Among 12 crystals of space group R3, the one with a band gap of 2.4 eV is to be found, to within 0.1 eV. The candidates are calculated one at a time in Quantum ESPRESSO with LDA. A different method, PBE, had been used to relax the crystal structures before these calculations were made. Each candidate has a known mean atomic mass, and these values are listed in the following table.

```json
[
  {"candidate": "Co4Si3Ge", "mean atomic mass (u)": 49.1},
  {"candidate": "Co3NiSi4", "mean atomic mass (u)": 43.5},
  {"candidate": "CuAuSn2", "mean atomic mass (u)": 124.5},
  {"candidate": "Al2GaInO6", "mean atomic mass (u)": 33.5},
  {"candidate": "CrCuGe2O6", "mean atomic mass (u)": 35.7},
  {"candidate": "AlGa3O6", "mean atomic mass (u)": 33.2},
  {"candidate": "AlIn3O6", "mean atomic mass (u)": 46.7},
  {"candidate": "Ni3IrSi4", "mean atomic mass (u)": 60.1},
  {"candidate": "Li2NbPS6", "mean atomic mass (u)": 33.0},
  {"candidate": "Na3AsH6O7", "mean atomic mass (u)": 15.4},
  {"candidate": "LaYScSbO6", "mean atomic mass (u)": 49.1},
  {"candidate": "Pd4Si3Ge", "mean atomic mass (u)": 72.8}
]
```

In earlier results for crystals of space group R3, crystals with a higher mean atomic mass mostly showed a smaller band gap. Candidates are therefore picked with this trend in mind.

To begin with, the band gap of Pd4Si3Ge is calculated. It is 0.0 eV. The value is too low. The next candidate is therefore Li2NbPS6, whose mean atomic mass of 33.0 u is lower, and 0.9 eV is found for it. The result lies below the target. For this reason Na3AsH6O7 is taken next, as its mean atomic mass is lower (15.4 u). A value of 3.7 eV is obtained. Here a search is seen to end without a result. The guiding rule and the values obtained so far suggest that the wanted mean atomic mass lies between 15.4 u and 33.0 u. However, no remaining candidate has a mean atomic mass in this window, so no further run is made. The closest value, 3.7 eV, belongs to Na3AsH6O7.